This study identifies, by calculation, the strain along [0001] under uniaxial stress required for the volume per atom of Ti3Al (P6_3/mmc) to equal 16.10 Å³ within 0.01 Å³. All runs use PBEsol as implemented in GPAW 26.7.0. No settings other than -0.5, 0, +0.5 and +1 % were included in the calculations.

The search begins at 0 %, where the value is 16.13 Å³. The result to date is too high. It is established that stretching a crystal usually gives it more volume, so the search continues with -0.5 %, for which a value of 16.10 Å³ is obtained. This value meets the target within the tolerance, and no further calculations are required.